PBE+D4 calculations in CP2K are used to find, among 9 films that contain sulfur, one with an electron affinity of 1.69 eV. A result within 0.08 eV counts as a match. Candidates are calculated one by one. Structures were relaxed beforehand with PBE. The band gaps of the candidates come from earlier calculations. They are as follows.

| candidate | crystal structure | film | band gap (eV) |
|---|---|---|---|
| Zn5Se3S2(100) | I-4m2 | 4.0 Å | 2.6 |
| CsRbGa2S4(100) | C2 | 7.1 Å | 2.8 |
| ZnCdHg2S4(010) | Cm | 8.2 Å | 1.2 |
| Al2CS(11-20) | R-3m | 9.6 Å | 0.2 |
| Hg2SeS(11-20) | P3m1 | 4.3 Å | 1.5 |
| BaS2(010) | C2/c | 9.6 Å | 1.7 |
| Cd5Te2S3(100) | I-4m2 | 8.8 Å | 1.1 |
| CuInS2(110) | I-42d | 3.9 Å | 1.3 |
| MgHg2SeS2(11-20) | P3m1 | 4.3 Å | 2.1 |

Within films that contain sulfur, the electron affinity is mostly smaller where the band gap is larger. Earlier results show this trend. It guides which candidate comes next.

The first candidate is BaS2(010). Its electron affinity comes out at 2.73 eV. Too high. CsRbGa2S4(100) is chosen next for its larger band gap of 2.8 eV. The result is 1.73 eV. The crystal meets the target. No further candidates are needed.